Picking a crystal by density among crystals that contain titanium

Among 14 crystals that contain titanium, I looked for one with a density of 3.84 g/cm³, give or take 0.30 g/cm³. Each candidate was calculated separately with MACE-MPA-0 in MACE 0.3.16. Known mean atomic mass for all candidates:

| candidate | structure | mean atomic mass (u) |
|---|---|---|
| LaTiSnO6 | I-4 | 44.6 |
| TiVSi2 | Pmmm | 38.7 |
| ZrTi2NbO8 | I-4m2 | 34.0 |
| Ti2NbO6 | C222 | 31.6 |
| NaLaTi2O6 | Pmm2 | 35.4 |
| TiAl4Mo | Amm2 | 42.0 |
| Ti2FePt3 | R-3m | 122.8 |
| TiAl6Co | P-6m2 | 33.6 |
| HfTiSiGe | Pm | 81.8 |
| TiWN2 | R-3m | 64.9 |
| SrTiO3 | P4/mbm | 36.7 |
| Hf2TiGeO8 | Pmmm | 50.5 |
| KScTi2O6 | Amm2 | 27.6 |
| TiMoCS | P-6m2 | 47.0 |

For crystals that contain titanium, earlier results suggest that those with a higher mean atomic mass mostly have a higher density too. That helps narrow down which candidate to try. TiWN2 comes first, at 10.93 g/cm³. Too high. Moving to a lower mean atomic mass, the next candidate is KScTi2O6 (27.6 u), which gives 3.72 g/cm³. This one meets the target of 3.84 g/cm³, so the search ends here after two runs.